**Matching an effective hole mass within crystals that contain antimony**

Among 9 crystals that contain antimony, one with an effective hole mass of 0.09 mₑ (tolerance 0.01 mₑ) is wanted. Candidates are calculated singly with LDA in VASP. Previous calculations provide the minimum direct gap of every candidate, as listed below.

```
candidate,minimum direct gap (eV)
Li3Sb (Fm-3m),2.7
WSb2O6 (Aea2),1.2
B6Sb5As (P3m1),0.8
Ca2TaSbO6 (I4/m),1.4
InAlSb2 (P-4m2),0.6
ScPtSb (half-Heusler),1.0
Al3GaSbAs3 (Cm),1.0
AlSb (wurtzite),1.0
YNiSb (half-Heusler),1.3
```

Among crystals that contain antimony, a larger minimum direct gap has mostly gone with a larger effective hole mass in earlier results. The search uses this to pick candidates.

For Ca2TaSbO6, the first candidate, the calculated effective hole mass is 0.35 mₑ. Since the value is too high, we choose WSb2O6, whose minimum direct gap is smaller at 1.2 eV. The result is 1.94 mₑ. The result for WSb2O6 moved away from the target, against the rule of thumb, so the minimum direct gap is not all that counts. Since the value is too high, we choose InAlSb2, whose minimum direct gap is smaller at 0.6 eV. The result is 0.09 mₑ. This crystal meets the target of 0.09 mₑ within tolerance, so the search stops.